**Selecting from crystals of space group Fm-3m a crystal of given volume per atom**

The task is to find one of 11 crystals of space group Fm-3m whose volume per atom is 13.0 Å³, within 0.6 Å³. The volume per atom is obtained from calculations with WC in SIESTA 5.4.2, made for a single candidate at a time.

For guidance we have the mean atomic mass of each candidate, which is known in advance and given in the following table.

| candidate | mean atomic mass (u) |
|---|---|
| Li3Pb | 57.00 |
| BaSrPb2O6 | 73.53 |
| Rb3SbBr6 | 85.76 |
| BiF3 | 66.49 |
| ScTaPb2O6 | 73.63 |
| Ca2AgOsO6 | 47.42 |
| YF3 | 36.48 |
| BaCaSn2O6 | 51.08 |
| Ge3Sn | 84.15 |
| BaSrTi2O6 | 41.67 |
| Rb2SnCl6 | 55.82 |

Earlier results for crystals of space group Fm-3m show that those with a higher mean atomic mass mostly have a larger volume per atom as well, and this guides the choice among the candidates.

Taking BaSrTi2O6 as the first candidate, we obtain a volume per atom of 12.3 Å³. To raise the result, a crystal with a higher mean atomic mass is chosen, namely BaCaSn2O6 at 51.08 u, and it yields 13.8 Å³. A straight line through the last two results puts the target at a mean atomic mass of about 46.06 u. Of the candidates left, Ca2AgOsO6 comes nearest, with 47.42 u, and it gives 13.4 Å³. Ca2AgOsO6 meets the target with 13.4 Å³, after three runs in all.